Adjustment of biaxial strain in the (001) plane to reach a set density for LaSF (P4/nmm)

This search determined the biaxial strain in the (001) plane at which the density of LaSF (P4/nmm) equalled 5.44 g/cm³ within 0.01 g/cm³, using PET-MAD-S 1.6 in UPET. At no setting other than -0.5, 0, +0.5 and +1 % was a run possible.

The first run, at +0.5 %, gave 5.47 g/cm³.

+1 % was tried next and gave 5.44 g/cm³. It had been chosen because the value was too high and because stretching a crystal usually lowers its density. The target of 5.44 g/cm³ was thereby met within the tolerance, and the search ended after two runs.